## Finding the biaxial strain in the (001) plane that gives In5Sb2As2P (Imm2) a target density

Question: at which biaxial strain in the (001) plane does the density of In5Sb2As2P (Imm2) come to 5.513 g/cm³, within 0.010 g/cm³? I answer it with MACE-MPA-0+D3(BJ) calculations in MACE 0.3.16. Runs are possible at -1.5, 0, +1.5 and +3 % only.

I begin with 0 % and get 5.482 g/cm³. So far the result is too low. I know that stretching a crystal usually lowers its density. That points to -1.5 %, and there I got 5.533 g/cm³. No setting meets the tolerance. The target lies between the results of -1.5 % and 0 %, but neither is close enough. The closer one is -1.5 %, with 5.533 g/cm³. A straight line between the two results reaches 5.513 g/cm³ at about -0.9 %.